The aim is to find the biaxial strain in the (010) plane at which the band gap of Ta2NbSbO10 (Pm) reaches 3.88 eV, within 0.02 eV. This is determined by a series of PBE0@PBE calculations in GPAW. Structural relaxation was carried out beforehand with a different method, PBEsol. Within this study, a crystal can be evaluated at 0, +1.5, +3 and +4.5 % only.

At 0 %, the initial calculation yields 4.30 eV. The initial calculation was made at an extreme setting and produced a value above the target. This leaves only settings on one side, and the search proceeds to +1.5 %, for which the result is 4.16 eV. According to a linear estimate based on the last two runs, the target should be met at about +4.5 %. At +4.5 %, the nearest setting that can be used, the result is 3.89 eV. The result lies within the tolerance, so the search is concluded.

The complete set of runs, arranged in the order in which they were made, is given in the table below.

| strain (%) | band gap (eV) |
|---|---|
| 0 | 4.30 |
| 1.5 | 4.16 |
| 4.5 | 3.89 |